## Search of crystals that contain indium for a crystal of given band gap

The aim is to find, among 16 crystals that contain indium, a crystal with a band gap of 1.12 eV, to within 0.06 eV. Each candidate is calculated in turn with r2SCAN+D3(BJ) in GPAW. I start from the formation energies of the candidates, which earlier calculations provide:

```
candidate            formation energy (eV/atom)
GaIn3Te2SeS (Cm)                        −0.5535
Ga2In4TeSe5 (Cm)                        −0.6053
GaIn3Te4 (P3m1)                         −0.4315
CsRbLiInCl6 (F-43m)                     −2.0067
Ga3In5Se5S3 (Pm)                        −0.6900
GaInS2 (P6_3mc)                         −0.7692
In2BSb2As (P3m1)                         0.1080
In5BiS9 (Cm)                            −0.7731
InBN2 (Pmm2)                            −0.0215
In8Se5S3 (Cm)                           −0.7022
In2SeS (Pnma)                           −0.7148
InN (zinc blende)                       −0.1218
Ga3In3Te2Se4 (Cm)                       −0.5636
In2BiSbTe6 (Pm)                         −0.2872
In2Te3 (R-3m)                           −0.3724
AlGaIn2Te4 (P3m1)                       −0.4310
```

Earlier results for crystals that contain indium show that those with a higher formation energy mostly have a smaller band gap. I use this to guide the choice.

First, In2Te3: 0.00 eV.

That is too low, so I turn to a crystal with a lower formation energy: In5BiS9, at −0.7731 eV/atom. It gives 1.52 eV.

Drawing a straight line through the last two points, I expect the target at a formation energy of roughly −0.6677 eV/atom. I pick Ga3In5Se5S3 (−0.6900 eV/atom) and get 1.08 eV.

That puts it within the tolerance of the target, so this is the crystal sought, found after three runs.